# Setting the gap between filled and empty levels of Si3GeO8 (C2/m) by variation of share of O replaced by N

The share of O replaced by N giving a gap between filled and empty levels of 1.01 eV ± 0.05 eV for Si3GeO8 (C2/m) is sought. Runs are made with PBE in Quantum ESPRESSO 7.5. Geometries: relaxed earlier with PBEsol. No settings other than 0, 4.17, 6.25 and 12.5 % can be run.

The search begins at 0 %, which gives 3.94 eV. 6.25 % was chosen next, because the first run, made at one end of the range, had given a value that was too high and left settings on only one side. It gave 0.99 eV. This falls within the tolerance, so no further settings were tried.